The aim is to find the pressure at which LaLuAl2O6 (P4/mmm) has a lattice parameter c of 7.38 Å (tolerance 0.01 Å). Calculations were run with TPSS in VASP. The available settings are limited to 0, 3, 6 and 12 GPa.

The first run, at 0 GPa, gives 7.41 Å. The value so far is too high. Since pressure usually shortens the lattice parameters, the next run used 3 GPa, which gave 7.38 Å. The value is accepted, being within the tolerance, and the search ends.